## Selection of a crystal with a target transverse speed of sound from crystals that contain bismuth

Among 13 crystals that contain bismuth, the one with a transverse speed of sound of 2.337 km/s, within 0.050 km/s, is sought. The transverse speed of sound is calculated with PBEsol in SIESTA 5.4.2 for one candidate at a time. The following table gives the known mean atomic mass of every candidate.

```
candidate       structure  mean atomic mass (u)
LiBi               P4/mmm                 108.0
Sr6BiSbN2           Fm-3m                  88.4
Li4Mg3Bi            Im-3m                  38.7
BaSrBiCl           P4/mmm                 117.3
LiMgBi       half-Heusler                  80.1
Li9BiSb2             Immm                  42.9
PtBi2                Pa-3                 204.3
Ba2YBiO6            Fm-3m                  66.9
ScBi            rock salt                 127.0
GaBiO3           P6_3/mmc                  65.3
Li4Mg4Bi3As         P-43m                  68.9
Li3Bi            P6_3/mmc                  57.4
Li2Mg2BiAs          P-4m2                  57.7
```

For crystals that contain bismuth, it is known from earlier results that a higher mean atomic mass is mostly accompanied by a lower transverse speed of sound. This trend is used to select the next candidate. The first candidate is BaSrBiCl, for which a transverse speed of sound of 1.774 km/s is obtained. This result is below the target, so a crystal with a lower mean atomic mass is taken next: Li4Mg4Bi3As, whose mean atomic mass is 68.9 u. It gives 2.320 km/s. This crystal is therefore accepted as the one looked for, and the search is concluded.